Which of 12 crystals that contain calcium has a band gap of 2.6 eV, to within 0.1 eV? To answer this, candidates are calculated one after another with WC in FLEUR MaX-R8.1. The geometries were taken from an earlier relaxation with PBE. The candidates are listed below together with their mean atomic mass, which is known beforehand.

| candidate | structure | mean atomic mass (u) |
|---|---|---|
| CaZrIr6Si4 | P6/mmm | 116 |
| SrCaNCl | R3m | 44 |
| CaZrO3 | I4/mcm | 36 |
| CaPd2P2 | I4/mmm | 63 |
| CaMgS2 | R-3m | 32 |
| CaSc2SnO6 | R3 | 34 |
| Ca2AgGe | P4/mmm | 65 |
| CaCuSO | Cmcm | 38 |
| BaSrCa2N2Cl2 | R3m | 51 |
| Cs2CaSnBr6 | P4/mmm | 90 |
| Ca2TiSnO6 | P4/mmm | 34 |
| CaPt2 | cubic Laves | 143 |

The choice of candidates is guided by earlier results for crystals that contain calcium, in which a higher mean atomic mass mostly accompanies a smaller band gap. For CaZrIr6Si4, the first candidate, the band gap comes out as 0.0 eV. The value is below the target. A lower mean atomic mass is therefore sought, and BaSrCa2N2Cl2 (51 u) is calculated next, giving 1.5 eV. This is too low, so a crystal with a lower mean atomic mass is taken next. The choice is CaMgS2, with a mean atomic mass of 32 u, and it gives 2.7 eV. The search among the crystals is therefore complete, with this crystal meeting the target of 2.6 eV.